A hunt through crystals that contain zinc for a given minimum direct gap

We have 8 crystals that contain zinc and want one with a minimum direct gap of 3.7 eV, give or take 0.1 eV. Each candidate gets its own WC calculation in FLEUR. We take the structures as relaxed with r2SCAN and do not relax them again.

We already know the mean atomic mass for all candidates. Here are the values.

| candidate | structure | mean atomic mass (u) |
|---|---|---|
| BaZnAsF | P4/nmm | 74.2 |
| Zn2SeS | P3m1 | 60.4 |
| ZnO | zinc blende | 40.7 |
| ZnBiAsSe | R3m | 107.1 |
| Zn2SeS | R3m | 60.4 |
| ZnAl2O4 | spinel | 26.2 |
| CaZn3O4 | R-3m | 37.5 |
| Na2Zn2O3 | P2_1/c | 32.1 |

For crystals that contain zinc, earlier results link the two properties in opposite directions: where the mean atomic mass is higher, the minimum direct gap is mostly smaller. That pattern steers the search. For BaZnAsF, the first candidate, the calculation returns 0.2 eV. Since the value lies below the target, we choose ZnAl2O4 for its lower mean atomic mass, 26.2 u. Its result is 4.0 eV. A linear estimate places the target at a mean atomic mass of about 30.0 u. The candidate nearest to that is Na2Zn2O3, at 32.1 u, and it gives 1.1 eV. After three runs, the search ends without a match. The results so far and the rule that guides the search put the mean atomic mass of the wanted crystal between 26.2 u and 32.1 u, yet none of the untried candidates falls in that range. The closest result belongs to ZnAl2O4, at 4.0 eV.